Task: find the strain along [100] under uniaxial stress at which the mean nearest-neighbour distance of GaCu6Pb (Pmm2) reaches 2.5316 Å, within 0.0020 Å. Calculations use PBEsol in SIESTA. Runs are possible at -3, -2, -1 and 0 % only.

At -3 %, the first calculation gives 2.5282 Å. Current result: too low. From physics, stretching a crystal usually moves its atoms apart. So the search moves to -2 %. Result: 2.5366 Å. The target 2.5316 Å sits between the results for -3 % and -2 %. These settings are neighbours, and no setting lies between them. Neither result is within the tolerance. Best result: 2.5282 Å, from -3 %. Estimated crossing point on a straight line: about -2.6 %.